You wanted to know what biaxial strain in the (001) plane brings the Fermi velocity of HfN (rock salt) to 10.48 ×10⁵ m/s, give or take 0.02 ×10⁵ m/s. I ran PBE calculations in VASP to find out. The set-up only allows runs at 0, +0.75, +1.5 and +2.25 %, so I can't check any intermediate values.

I started at 0 %, which gave 10.64 ×10⁵ m/s.

The first run used a setting at one end of the range, and its result was too high. That leaves only the settings on one side, so I tried +0.75 % next, which gave 10.49 ×10⁵ m/s.

That falls within the tolerance, so no further runs were needed.